Which biaxial strain in the (111) plane gives ZrCu (CsCl type) the wanted Fermi velocity

Runs with PBEsol in Quantum ESPRESSO were used to locate the biaxial strain in the (111) plane at which the Fermi velocity of ZrCu (CsCl type) equals 2.997 ×10⁵ m/s to within 0.008 ×10⁵ m/s. Calculations can only be done at -2, -1, 0, +1 and +2 %.

I started at 0 %, which gives 2.972 ×10⁵ m/s.
The result lies below the target, so a second point is needed to find the direction. At +2 % the value is 2.897 ×10⁵ m/s.
The straight line through the two most recent points crosses the target at about -0.7 %. Running at -1 %, the nearest option, gives 3.010 ×10⁵ m/s.
The target of 2.997 ×10⁵ m/s lies between the results for the neighbouring settings -1 % and 0 %, but neither is within the tolerance. The closer one is -1 %, at 3.010 ×10⁵ m/s. A straight line between the two results reaches the target at about -0.7 %.